## Which thickness of a film with (010) faces yields the wanted electron affinity in InAgS2 (Pna2_1)

At what thickness of a film with (010) faces does the electron affinity of InAgS2 (Pna2_1) reach 4.74 eV, within 0.04 eV? Calculations with SCAN in VASP answer this. All crystal structures had been relaxed with r2SCAN before these calculations. Only 4.1, 8.2, 12.3 and 16.3 Å are open to calculation.

The first run, at 8.2 Å, gives 4.50 eV. The value is too low, and one point gives no direction. A second run at 12.3 Å gives 4.65 eV. That is closer, yet still short of the target. So we continue to 16.3 Å and get 4.75 eV. That is within the tolerance, so no further run is needed. Total: three runs.